Which of these 10 crystals of four elements has an elastic constant C11 of 111 GPa, give or take 10 GPa? We work through them one by one with SevenNet-0 runs in SevenNet. For a start, here is the mean nearest-neighbour distance of each candidate from earlier calculations.

| candidate | structure | mean nearest-neighbour distance (Å) |
|---|---|---|
| TiNb3CN3 | R3m | 2.18 |
| Pb3BPO3 | P6_3/mmc | 2.06 |
| BaHfSO2 | P4/mmm | 2.38 |
| LiYbRhSb | F-43m | 2.87 |
| Ti2GaCuO6 | R3 | 1.92 |
| Hf2MoCN2 | P-3m1 | 2.24 |
| Y2ScAlO6 | P-6m2 | 2.03 |
| Rb3K3Ag2O2 | P-4m2 | 2.95 |
| CaSnSO2 | P4/mmm | 2.30 |
| Zn2GaAgS4 | I-42m | 2.36 |

The choice is guided by earlier results for crystals of four elements, where a larger mean nearest-neighbour distance mostly came with a lower elastic constant C11.

1. Run 1 is Rb3K3Ag2O2, and the elastic constant C11 comes out as 36 GPa.
2. Too low, so we chose BaHfSO2, with a smaller mean nearest-neighbour distance of 2.38 Å. It gives 268 GPa.
3. Drawing a straight line through the two latest points suggests a mean nearest-neighbour distance near 2.77 Å. So next is LiYbRhSb (2.87 Å): 109 GPa.

That matches 111 GPa within the tolerance, so this is our crystal.